I have 11 crystals that contain germanium to choose from and want one with a Debye temperature of 563 K, within 10 K. The Debye temperature is calculated with MACE-MPA-0 in MACE 0.3.16, candidate by candidate.

The table below gives the mean atomic mass of each candidate, which is known in advance.

| candidate | mean atomic mass (u) |
|---|---|
| ZrFe6Si3Ge3 (P3m1) | 56 |
| Ni2GeP (P-6m2) | 55 |
| Sc4HfSi2GeO14 (Cm) | 32 |
| Hf2SiGeO8 (P2/c) | 49 |
| Al3Pd2Pt2Ge (P1) | 95 |
| Zn4SiGeO8 (I-4) | 35 |
| Ti2V2Si3Ge (Pm) | 44 |
| Ge4Te3S (R3m) | 88 |
| HfSi3Ge2N8 (Pm) | 37 |
| GeC (wurtzite) | 42 |
| FeGe2 (P4/mmm) | 67 |

Among crystals that contain germanium, a higher mean atomic mass mostly goes with a lower Debye temperature, as earlier results show. This tells me which candidate to try.

1. First I calculate Hf2SiGeO8, which gives 526 K.
2. The result lies below the target. Next I take GeC, with a lower mean atomic mass of 42 u, and obtain 626 K.
3. Fitting a straight line through the two latest results, I estimate a mean atomic mass of about 46 u. No remaining crystal is closer than Ti2V2Si3Ge, with 44 u, which gives 570 K.

This candidate is the one I wanted, found after three runs.